**Adjusting biaxial strain in the (001) plane to reach a target mean nearest-neighbour distance in ScAl4InN6 (Cm)**

For ScAl4InN6 (Cm), the biaxial strain in the (001) plane is sought at which the mean nearest-neighbour distance equals 1.919 Å to within 0.002 Å. The mean nearest-neighbour distance is calculated with CHGNet 0.3.0+D3(BJ) using the chgnet package. The accessible settings are limited to -3, -1.5, 0, +1.5 and +3 %, and the answer is therefore confined to these values.

The initial run at 0 % returned 1.930 Å. The present result is too high, and because stretching a crystal usually moves its atoms apart, the appropriate side of the range is clear. The next run, at -3 %, returned 1.908 Å. A linear estimate from the last two results places the target near -1.5 %. The run at -1.5 %, the closest setting available, gave 1.919 Å. This result falls within the accepted tolerance around the target of 1.919 Å. No further setting was tested.